**Finding the strain along [010] under uniaxial stress that gives Si3Ge2SnN8 (Pm) a chosen transverse strain**

Task: find the strain along [010] under uniaxial stress that brings the transverse strain of Si3Ge2SnN8 (Pm) to -0.35 %. The result may deviate by 0.03 %. We compute with PET-OMat-S in UPET. The search is limited to the settings -2, -1, +1 and +2 %.

At -2 %, the first run yields 0.30 %. The value so far is too high. We know that a crystal that is stretched in one direction usually shrinks across it. The next setting is therefore +1 %. It gives -0.17 %.

The linear estimate from the last two runs is about +2.1 %. We run the nearest setting, +2 %. The result is -0.35 %. This is within the tolerance. The search ends.